Target: a maximum gap near the Fermi level of 1.036 eV, within 0.200 eV. The candidates are 12 point defects in crystals that contain lanthanum. Their maximum gap near the Fermi level is calculated one by one with HSE06 in the unnamed code.

Earlier calculations give the change in volume per atom of each candidate. The table lists them.

```
candidate	crystal structure	defect	change in volume (%)
LaBi2IO4	P4/mmm	Mg-doped, cell of 32 atoms	2.35
LaGaO3	R-3c	4.17% P	3.95
La2MgGeO6	R-3	Si-doped, cell of 40 atoms	-1.45
LiLa2FeO6	R-3	16.7% S	21.80
La3NbO7	Pnma	Sr-doped, cell of 44 atoms	0.79
LaAsO4	I4_1/a	P-doped, cell of 60 atoms	-0.63
La3Au3Bi4	I-43d	Cd-doped, cell of 40 atoms	0.61
LaNbO4	I4_1/a	12.5% Hf	0.25
LaCO	C2/m	Gd-doped, cell of 24 atoms	-1.76
LaTaO4	Cmc2_1	6.25% Se	5.29
BaLa2PdO5	P4/mbm	Fe-doped, cell of 36 atoms	0.03
BaLaAlS4	P2_1/m	Gd-doped, cell of 28 atoms	-0.65
```

The candidates are point defects in crystals that contain lanthanum. For such point defects in crystals that contain lanthanum, earlier results link a larger change in volume per atom with a smaller maximum gap near the Fermi level in most cases. The choice relies on this link.

1. First candidate: Gd-doped BaLaAlS4. The calculation gives 2.674 eV.
2. Too high. The next pick is LaTaO4 with 6.25% Se, whose change in volume per atom is larger, at 5.29 %. The result is 3.531 eV.
3. The value for LaTaO4 with 6.25% Se lies further off than before. Other things besides the change in volume per atom matter. The search proceeds. Since the value is too high, a candidate with a larger change in volume per atom is chosen. LiLa2FeO6 with 16.7% S (21.80 %) gives 0.938 eV.

That is the crystal looked for. No further candidates are needed.